Here the search runs over 11 crystals of space group P3m1, seeking a mean nearest-neighbour distance of 2.534 Å within 0.020 Å. We compute one candidate at a time, with PBEsol in VASP. The candidates and their known mean atomic masses are as follows.

| candidate | mean atomic mass (u) |
|---|---|
| Sr3ZrTiRuO9 | 43.1 |
| Rb2KNb3O9 | 42.2 |
| LaYAl2O6 | 37.8 |
| Ge2Pb9C | 168.5 |
| Fe3CoPt2 | 102.8 |
| CoNiPd2 | 82.6 |
| AlGaBAs3 | 55.4 |
| CeLuO3 | 72.6 |
| Zn4Hg2SeS5 | 75.2 |
| AlGa2P3 | 43.2 |
| Ta4Ge2SnC3 | 102.4 |

For crystals of space group P3m1, previous results suggest that the mean nearest-neighbour distance is mostly larger where the mean atomic mass is higher. The choice is guided by this.

The search begins with Rb2KNb3O9, which gives 2.073 Å.

That is too low, so next we take a crystal with a higher mean atomic mass: Fe3CoPt2, whose mean atomic mass is 102.8 u. It gives 2.523 Å.

That matches 2.534 Å within the tolerance, so this crystal is the one sought, found after two runs.